**Finding the biaxial strain in the (100) plane that gives Ga2Cd3SnO8 (Cm) the wanted in-plane stress**

The task is to find the biaxial strain in the (100) plane at which the in-plane stress of Ga2Cd3SnO8 (Cm) reaches 1.69 GPa, within 0.40 GPa. We answer this with MACE-MPA-0 calculations in MACE 0.3.16. Runs can only be done at the following settings: -2, -1, +1 and +2 %.

Starting at -1 %, we obtain -1.97 GPa.

A value that is too low has to be corrected, and because more stretching needs more tensile stress, the correction means going to +2 %. That run gives 3.36 GPa.

A linear estimate from the last two runs points to about +1.1 %. We take +1 %, the closest available setting, and get 1.77 GPa.

This is within the tolerance of the target, so the search stops here.